## Screening crystals that contain cobalt for a set minimum direct gap

We have 12 crystals that contain cobalt and want one with a minimum direct gap of 0.56 eV, give or take 0.04 eV. Each candidate gets its own PBE calculation in GPAW 26.7.0. A prior relaxation with PBEsol fixes the crystal structures used here. We already know the mean atomic mass for all candidates. Here are the values.

```
candidate         mean atomic mass (u)
CoAgO2 (R-3m)                       50
LiCoO2 (R-3m)                       24
Na2AlCoO4 (C2/m)                    24
VCoNiSi3 (R3m)                      42
AlCoO3 (R-3)                        27
NaCo2AgO4 (C2/m)                    39
InCo3PbS2 (R-3m)                    80
CoAs2 (P2_1/c)                      70
NaCoO2 (R-3m)                       28
InCo3SnS2 (R-3m)                    68
LiCoO2 (P6_3mc)                     24
CaZrCo2O6 (R32)                     35
```

For crystals that contain cobalt, earlier results link the two properties in opposite directions: where the mean atomic mass is higher, the minimum direct gap is mostly smaller. That pattern steers the search.

VCoNiSi3 goes first, with a minimum direct gap of 0.87 eV.

That is too high, so we pick a crystal with a higher mean atomic mass: CoAgO2, with 50 u. It gives 0.55 eV.

With that, the search finds its crystal and ends.